Matching a target electron affinity among single layers

Among 11 single layers, which one reaches an electron affinity of 4.83 eV, within 0.04 eV? Calculations with LDA in SIESTA go through them one at a time. Before these calculations, the crystal structures were relaxed with PBE. From previous calculations, the band gap of every candidate is known. The table lists them.

<table>
<tr><th>candidate</th><th>band gap (eV)</th></tr>
<tr><td>ZnSn2O3</td><td>2.02</td></tr>
<tr><td>Al4Ga2Se3S3</td><td>1.99</td></tr>
<tr><td>Al2Ga4Se3S3</td><td>2.11</td></tr>
<tr><td>WSeS</td><td>1.63</td></tr>
<tr><td>GaInS2</td><td>1.80</td></tr>
<tr><td>InS</td><td>1.62</td></tr>
<tr><td>Ga6Te2Se3S</td><td>1.54</td></tr>
<tr><td>Bi2Sb2Te5Se</td><td>0.62</td></tr>
<tr><td>GaS</td><td>2.27</td></tr>
<tr><td>WMo2S6</td><td>1.60</td></tr>
<tr><td>Ga3TeSeS</td><td>1.60</td></tr>
</table>

The choice is guided by a trend seen earlier for single layers: those with a larger band gap tend to have a smaller electron affinity.

The first candidate is ZnSn2O3, with an electron affinity of 2.84 eV. Below target. Next is Bi2Sb2Te5Se, chosen for its smaller band gap (0.62 eV), and it gives 4.81 eV. This is the crystal we were looking for, found after two runs.